Determination of the biaxial strain in the (010) plane at which Cd2B2O5 (P-1) attains a specified volume per atom

Calculations with PBE in Quantum ESPRESSO 7.5 are used to establish the biaxial strain in the (010) plane that gives Cd2B2O5 (P-1) a volume per atom of 12.414 Å³, to within 0.008 Å³. No settings other than 0, +0.5, +1 and +1.5 % are available for runs.

Starting at +0.5 %, the calculation yields 12.308 Å³. A value that is too low has been obtained up to this point. Given that stretching a crystal usually gives it more volume, the next run is made at +1 %. The result is 12.361 Å³.

A linear estimate from the last two results places the target near +1.50 %. The closest setting available is +1.5 %, which yields 12.414 Å³. Agreement with the target within the tolerance is reached, and the search is closed, three runs having been made.

The runs described above are listed below in the order in which they were carried out.

```
strain (%)  volume per atom (Å³)
0.5                       12.308
1                         12.361
1.5                       12.414
```